# Search among tin-doped crystals for a specified maximum gap near the Fermi level

Which of 9 tin-doped crystals has a maximum gap near the Fermi level of 1.796 eV, to within 0.100 eV? Candidates are calculated one after another with GFN1-xTB in tblite.

Earlier calculations provide the distance to the site's neighbours for every candidate, as given in the following table.

| candidate | crystal structure | defect | mean distance to neighbours (Å) |
|---|---|---|---|
| GeC7 | P-43m | Sn-doped, cell of 64 atoms | 1.9160 |
| SiGe | zinc blende | Sn-doped, cell of 32 atoms | 2.6262 |
| Si5GeN8 | R-3m | Sn-doped, cell of 28 atoms | 2.0966 |
| Si3Ge4 | R3m | Sn-doped, cell of 42 atoms | 2.6447 |
| B3AsP2 | Imm2 | Sn-doped, cell of 30 atoms | 2.1800 |
| BP | wurtzite | Sn-doped, cell of 36 atoms | 2.1726 |
| BAs | wurtzite | Sn-doped, −2% biaxial strain in the (0001) plane, cell of 36 atoms | 2.1931 |
| BN | zinc blende | Sn-doped, cell of 54 atoms | 2.0066 |
| C | Ia-3 | Sn-doped, cell of 32 atoms | 1.9380 |

Earlier results for tin-doped crystals show that those with a larger distance to the site's neighbours mostly have a smaller maximum gap near the Fermi level. This trend guides the choice of the next candidate.

1. Calculated first, Sn-doped C gives a maximum gap near the Fermi level of 2.051 eV.
2. Too high, so Sn-doped BN is tried next, with a larger distance to the site's neighbours of 2.0066 Å. Its result is 3.709 eV.
3. With Sn-doped BN, the value departs from the target rather than approaching it, so the distance to the site's neighbours cannot be the sole guide. The search is continued. With the value too high, Sn-doped BAs is chosen next for its larger distance to the site's neighbours of 2.1931 Å. The calculation returns 1.814 eV.

With this result inside the tolerance, the crystal sought has been found after three runs.